# Which biaxial strain in its plane puts the mean nearest-neighbour distance of MoSeS (single layer) where we want it

To find the biaxial strain in its plane that brings the mean nearest-neighbour distance of MoSeS (single layer) to 2.4513 Å (within 0.0010 Å), I ran a series of r2SCAN calculations with VASP 6.6.1. The settings available are -2, -1, 0, +1 and +2 %. No other values can be run.

The run at −2 % is the starting point, and it yields 2.4321 Å. At this point the result is too low. The physics helps here: stretching a crystal usually moves its atoms apart. So 0 % is the sensible next step, and it returns 2.4449 Å. From the last two results, a straight line hits the target at roughly +1.0 %. The nearest setting, +1 %, gives 2.4519 Å. That is within the tolerance, so the search stops here.